Our target is a density of 7.239 g/cm³, within 0.300 g/cm³, among 12 crystals of space group P4/mmm. Candidates are calculated one at a time with PBEsol in VASP.

The mean atomic mass of each candidate is already available, as the following table shows.

```
candidate,mean atomic mass (u)
MnFe3N,47
AlFe2Co,49
CoIr,126
Sc2CoPb,89
GeSnS2,64
TaCu6W,93
K2NbSbO6,39
LuYAl2O6,41
Ti2Ta2NbRu5,106
Ti3CrN4,31
Mn6GaSnC2,54
CdSnTeSe,109
```

Earlier work on crystals of space group P4/mmm shows that their mean atomic mass and density mostly rise together: a higher mean atomic mass tends to mean a higher density. This informs our choice.

1. We begin with CoIr, whose density comes out at 17.157 g/cm³.
2. Since the value is too high, the next candidate should have a lower mean atomic mass. We chose K2NbSbO6, with 39 u, and found 5.121 g/cm³.
3. A linear estimate from the two latest results points to a mean atomic mass around 54 u, and Mn6GaSnC2 (54 u) is the nearest candidate still left. It gives 8.182 g/cm³.
4. From a linear estimate based on the last two results, the target corresponds to a mean atomic mass near 49 u. The closest remaining candidate is AlFe2Co (49 u), which yields 7.242 g/cm³.

This is close enough to 7.239 g/cm³ to satisfy the tolerance, and we take this crystal as the result.